Screening crystals that contain tantalum by formation energy

This memo tracks a search through 12 crystals that contain tantalum for a formation energy of -1.976 eV/atom, within 0.050 eV/atom. Each candidate is run separately with PBEsol in VASP.

For each candidate, the mean nearest-neighbour distance from earlier calculations is listed below.

| candidate | structure | mean nearest-neighbour distance (Å) |
|---|---|---|
| Ti2Ta2NbCo5 | P4/mmm | 2.557 |
| ZrTa2N3 | P-3m1 | 2.199 |
| Ta2Mo2CN | I-4m2 | 2.094 |
| Ta3B2C | Amm2 | 1.960 |
| TaNiSi2 | Pmm2 | 2.408 |
| Ta2CuHgO6 | R32 | 2.054 |
| TaNbAsN | Cm | 2.337 |
| TaNiSiGe | Pm | 2.425 |
| ScTaBO | P-6m2 | 2.246 |
| Ta2ZnMo | Heusler | 2.757 |
| Ta2MoN3 | P-6m2 | 2.197 |
| ZrTaSi | Pnma | 2.646 |

For crystals that contain tantalum, earlier results point to a trend: the mean nearest-neighbour distance and the formation energy mostly rise together. So a larger mean nearest-neighbour distance suggests a higher formation energy, and we pick accordingly.

For the first candidate, Ta2ZnMo, the formation energy is 0.058 eV/atom. Too high. Next is Ta2CuHgO6, whose mean nearest-neighbour distance is smaller at 2.054 Å, and it gives -1.946 eV/atom. So this is the one, and the search ends here.